**Finding the strain along [0001] under uniaxial stress that gives ScSb3Te2Se4 (R3m) the required transverse strain**

To find the strain along [0001] under uniaxial stress that gives ScSb3Te2Se4 (R3m) a transverse strain of 0.543 % (within 0.040 %), we ran a series of PBE+D3(BJ) calculations in VASP. For this question, the choice is limited to -2, -1, +1 and +2 %, since those are the only settings at which runs are possible.

The first run, at +2 %, gives -0.365 %.

At this point the result is too low. It is known that a crystal that is stretched in one direction usually shrinks across it. Following that, the next run uses -1 %, and the value there is 0.278 %.

The last two runs suggest, by a straight line, a setting of about -2.2 %. At -2 %, the closest available, the result is 0.522 %.

This falls inside the tolerance, so no further runs are needed. In total the search took three runs.